**Selecting from crystals that contain barium by minimum direct gap**

One candidate at a time, the minimum direct gap is calculated with revPBE+D3(BJ) in CP2K until one of 8 crystals that contain barium gives 5.2 eV within 0.1 eV. Geometries come from an earlier relaxation with PBEsol. The table gives the known mean atomic mass of each candidate.

```
candidate              mean atomic mass (u)
Ba8P4H2O (I4/mmm)                     82.70
BaSr3HF7 (Amm2)                       44.52
BaSr3Si4N8 (Cm)                       39.04
Ba5In4Te4S7 (Imm2)                    94.04
Ba8As4H2O (I4/mmm)                    94.42
Ba8Sb4H2O (I4/mmm)                   106.91
Ba8Bi4H2O (I4/mmm)                   130.17
Ba3B2As4 (P2_12_12_1)                 81.48
```

Among crystals that contain barium, those with a higher mean atomic mass have mostly had a smaller minimum direct gap in earlier results. The choice follows this trend.

For Ba5In4Te4S7, calculated first, the result is 1.3 eV.

Being below the target, this result points to a crystal with a lower mean atomic mass. BaSr3HF7, whose mean atomic mass is 44.52 u, gives 5.2 eV.

That matches the target within tolerance. The search ends with this crystal.